Which of the 14 films with (110) faces has an ionisation energy of 5.3 eV, to within 0.2 eV? The ionisation energy is calculated for one candidate at a time with PBE0@PBE in GPAW. The crystal structures were relaxed beforehand with PBE.

Each candidate's band gap has already been calculated. The values are summarised in the table below.

| candidate | crystal structure | film | band gap (eV) |
|---|---|---|---|
| AgGaS2(110) | I-42d | 8.2 Å | 3.41 |
| TlI(110) | rock salt | 10.1 Å | 4.04 |
| NbBO4(110) | I4_1/amd | 8.9 Å | 5.37 |
| CaO(110) | rock salt | 6.8 Å | 4.38 |
| SiGe(110) | zinc blende | 21.8 Å, H-capped | 2.03 |
| CsKSnCl6(110) | F-43m | 7.4 Å | 4.88 |
| NaCl(110) | rock salt | 10.1 Å | 6.29 |
| Mg2SO(110) | P4/mmm | 4.9 Å | 5.17 |
| KI(110) | CsCl type | 12.3 Å | 4.69 |
| HfSiO4(110) | I4_1/amd | 9.4 Å | 6.94 |
| GaN(110) | zinc blende | 4.8 Å | 2.98 |
| LiPS3(110) | C2/m | 16.9 Å | 3.84 |
| InP(110) | zinc blende | 4.2 Å | 3.18 |
| Al3PN2(110) | Cmc2_1 | 10.1 Å | 3.80 |

The choice of candidate is guided by earlier results for films with (110) faces: in these, the band gap and ionisation energy mostly rise together, so a larger band gap points to a higher ionisation energy. The first candidate is KI(110), with a calculated ionisation energy of 6.1 eV. The result lies above the target. We therefore move to a smaller band gap and try LiPS3(110) (3.84 eV), which gives 7.5 eV. The result for LiPS3(110) moved away from the target, contrary to the rule of thumb, so the band gap does not determine the outcome on its own. The search continues. As the value exceeds the target, a crystal with a smaller band gap is chosen next. This is GaN(110), at 2.98 eV, and the result is 6.8 eV. Too high. The next choice is SiGe(110), whose band gap of 2.03 eV is smaller, and it yields 5.1 eV. This is the crystal the search was looking for, so it ends here.